Calculations with VASP at the PBEsol level are employed to determine the share of Cs replaced by Rb at which the mean nearest-neighbour distance of CsI (CsCl type) equals 3.79 Å within 0.01 Å. Because runs can be performed only at 0, 33.3, 66.7 and 100 %, the discussion that follows is confined to these settings.

Starting at 33.3 %, one obtains 3.84 Å. The result exceeds the target, but one run alone does not reveal which way to move, so a further calculation at 100 % follows and gives 3.77 Å. Linear estimation from the two most recent results places the target near 81 %. The closest setting on offer is 66.7 %, where the result is 3.79 Å. This value is within the tolerance of the target, so no further runs were needed, and the search was complete after three runs.